Which of 14 crystals of space group P-43m has a band gap of 1.93 eV, within 0.08 eV? To answer this, the band gap is computed for each candidate in turn, with PBEsol in VASP.

For each candidate, the formation energy has been determined in earlier calculations:

```
candidate    formation energy (eV/atom)
K4TiSe4                           −1.16
Hg3PbSe4                          −0.19
Al3SbAs4                          −0.14
B4AsP3                            −0.32
Al4Sb3P                           −0.18
Ti4GeC3                            0.07
Si3C5                              0.15
InB3P4                             0.04
In4SbN3                            0.28
Mg3CdSe4                          −1.05
Mg4Cu4Sn3Sb                       −0.23
LiAlF4                            −3.26
Si3P4                             −0.13
NaAgO                             −0.53
```

Previous results for crystals of space group P-43m show formation energy and band gap varying in opposite directions in most cases, those with a higher formation energy having a smaller band gap. This was used to direct the search.

1. The first calculation, for NaAgO, yields a band gap of 0.00 eV.
2. The result lies below the target, so Mg3CdSe4, whose formation energy is lower at −1.05 eV/atom, is calculated next. It yields 1.93 eV.

This crystal is therefore the one sought.